# Locating the strain along [0001] under uniaxial stress at which TeO3 (R-3c) attains a given minimum direct gap

For TeO3 (R-3c), the question is which strain along [0001] under uniaxial stress brings the minimum direct gap to 1.334 eV, within 0.010 eV. This is answered by calculations with OFR2 in VASP 6.6.1. Runs are limited to 0, +1, +2 and +3 %, and no intermediate settings are available.

The first run, at +3 %, gives 1.251 eV.

A value that is too low at the outermost setting leaves only one direction for the search. The next run therefore used +2 %, and the value obtained was 1.334 eV.

With this, the target of 1.334 eV is met within the tolerance, and the search stops here.